Here 8 crystals of three elements are screened for a density of 5.696 g/cm³, with a tolerance of 0.200 g/cm³, by calculating one candidate after the other with PW91 in VASP.

The table below gives the mean atomic mass of each candidate, which is already available.

```
candidate         structure  mean atomic mass (u)
Li3BrO                Pm-3m                    23
BPO4                    I-4                    18
KNbO3      cubic perovskite                    36
SrAuSi3                I4mm                    74
BaTiO3                 Amm2                    47
LaRhGe3                I4mm                    92
TlCu2S2              I4/mmm                    79
Sr3SnO                Pm-3m                    80
```

Among crystals of three elements, earlier results indicate that a higher mean atomic mass usually goes with a higher density. That trend is used to guide the search.

The first candidate is BPO4, and its density comes out at 2.661 g/cm³. That is too low, so the next candidate should have a mean atomic mass that is higher: SrAuSi3, with 74 u. It gives 6.177 g/cm³. As the result lies above the target, the search continues with KNbO3, where the mean atomic mass is lower at 36 u, and obtains 4.588 g/cm³. The result is too low, so a crystal whose mean atomic mass is higher comes next. That is BaTiO3 (47 u), which gives 5.749 g/cm³. This is the crystal we were looking for, so the search stops here.